### Finding the strain along [100] under uniaxial stress that gives Al2Cu (I4/mcm) the wanted mean nearest-neighbour distance

The question is at which strain along [100] under uniaxial stress the mean nearest-neighbour distance of Al2Cu (I4/mcm) reaches 2.5223 Å, within 0.0004 Å. We answer it with EAM calculations in LAMMPS 22 Jul 2025. The set of possible runs is limited to -2.25, -1.5, -0.75 and 0 %.

Starting at -2.25 %, the result is 2.5172 Å.

The value so far is too low. We know that stretching a crystal usually moves its atoms apart, so the next setting should lie on the side that corrects this. That points to -0.75 %, which gives 2.5223 Å. This result is within the tolerance, which ends the search.